At what strain along [0001] under uniaxial stress does the volume per atom of FeNi3 (R-3m) equal 10.376 Å³ to within 0.030 Å³? This is determined by PET-OMat-S calculations in UPET. Calculations are available only at the following settings: -3.6, -2.4, -1.2 and 0 %.

A first calculation at 0 % returns 10.975 Å³.
The setting -2.4 % is chosen next, since the value so far is too high and stretching a crystal usually gives it more volume. The calculation at -2.4 % gives 10.817 Å³.
The previous step did not go far enough, so the setting is moved on in the same direction, to -3.6 %. This gives 10.385 Å³.
The tolerance is met, and no further runs are needed. The search took three runs.